Selecting by energy above the bulk from a set of sheets that contain sulfur

Which of 12 sheets that contain sulfur has an energy above the bulk of 0.444 J/m², within 0.008 J/m²? The energy above the bulk is calculated with vdW-DF-C09 in SIESTA, one candidate at a time.

For each candidate, the mean nearest-neighbour distance is available from earlier calculations, as listed here.

| candidate | form | mean nearest-neighbour distance (Å) |
|---|---|---|
| NbTeS | 3 layers | 2.586 |
| NbSn3S8 | single layer | 2.537 |
| YBi2SbS6 | 2 layers | 2.701 |
| GeS | 2 layers | 2.453 |
| SnSeS | single layer | 2.659 |
| ZrHf2S6 | 2 layers | 2.537 |
| LuVS6 | 2 layers | 2.295 |
| Sn3Se2S4 | 2 layers | 2.632 |
| TaSeS | 4 layers | 2.514 |
| WMoTe2S2 | single layer | 2.527 |
| GaS | 2 layers | 2.361 |
| ZrSeS | 3 layers | 2.601 |

Since earlier results for sheets that contain sulfur show the energy above the bulk mostly falling as the mean nearest-neighbour distance rises, we choose candidates with this in mind.

Our first choice is ZrHf2S6, which gives 0.470 J/m².

This is too high, so we turn to a crystal with a larger mean nearest-neighbour distance: NbTeS, with 2.586 Å. It gives 0.539 J/m².

The value for NbTeS is further from the target than before. This shows that the mean nearest-neighbour distance alone does not fix the result, and the search continues. Since the value is too high, we look for a larger mean nearest-neighbour distance. YBi2SbS6, at 2.701 Å, gives 0.446 J/m².

Since this crystal meets the target, the search is finished after three runs.